**Controlling the volume per atom of Al4Se3S3 (P2/m) through the strain along [100] under uniaxial stress**

Calculations with PBE+D3(BJ) in VASP were used to establish the strain along [100] under uniaxial stress at which Al4Se3S3 (P2/m) attained a volume per atom of 19.69 Å³, with a tolerance of 0.02 Å³. The grid of settings comprised -1.5, -0.75, 0, +0.75 and +1.5 % only.

At 0 %, the initial calculation yielded 19.74 Å³. The value obtained so far was too high. Since stretching a crystal usually gives it more volume, the next run used -1.5 %, which gave 19.58 Å³. A straight line through the last two runs reached the target at about -0.47 %. The nearest available setting was -0.75 %, which gave 19.66 Å³. The settings -0.75 % and 0 % are neighbours, and the target of 19.69 Å³ lay between their results. Neither result fell within the tolerance, so the search ended without a match. The closest was -0.75 % at 19.66 Å³. A linear estimate between the two put the target near -0.47 %.